Tuning the lattice parameter a of AlCuPtRh (F-43m) by pressure

Calculations with PBEsol, run in VASP, were set up to find the pressure at which the lattice parameter a of AlCuPtRh (F-43m) reached 5.9974 Å, give or take 0.0040 Å. Only a fixed set of settings was available for the simulations: 0, 3, 6 and 9 GPa.

A first calculation at 0 GPa yielded 6.0282 Å. With the current value too high, the search drew on a basic fact: pressure usually shortens the lattice parameters. Following it, the next run was made at 6 GPa and gave 5.9739 Å. A straight line through the last two runs reached the target at about 3.4 GPa. The nearest available setting was 3 GPa, which gave 6.0001 Å. This result fell within the tolerance, so no further runs were needed. In all, the search took three runs.